We look for the share of Se replaced by Te at which Zn2CdSe3 (P3m1) has a density of 5.72 g/cm³, within 0.02 g/cm³, and run PET-OMat-S+D3(BJ) calculations in UPET to find it. Runs exist only at the following settings: 0, 33.3, 66.7 and 100 %.

The first run, at 0 %, gives 5.40 g/cm³.

The search opens at the extreme setting, and the result falls short of the target. Settings on one side are all that is left, and the next run, at 33.3 %, yields 5.52 g/cm³.

From a linear estimate through the last two points, the target lies near 89 %. We take 100 %, the nearest setting, and get 5.72 g/cm³.

With this result inside the tolerance, the search is complete.

All runs mentioned above appear in the table below, from first to last.

| share replaced (%) | density (g/cm³) |
|---|---|
| 0 | 5.40 |
| 33.3 | 5.52 |
| 100 | 5.72 |